At which biaxial strain in the (100) plane does the minimum direct gap of AlAgS2 (I-42d) come to 1.894 eV, within 0.005 eV? This is answered by AM05 calculations carried out in VASP 6.6.1. Calculations can be carried out only at -2, -1, 0, +1 and +2 %.

A first run is made at 0 %, giving 1.916 eV.

The value is too high. To find which way to go, a run at +2 % is made, giving 1.866 eV.

From a straight line through the last two results, the target is expected at about +0.9 %. The run at +1 %, the nearest possible, gives 1.891 eV.

This is within the tolerance, and the search ends.

The runs are summarised in the following table, in order of execution.

| strain (%) | minimum direct gap (eV) |
|---|---|
| 0 | 1.916 |
| 2 | 1.866 |
| 1 | 1.891 |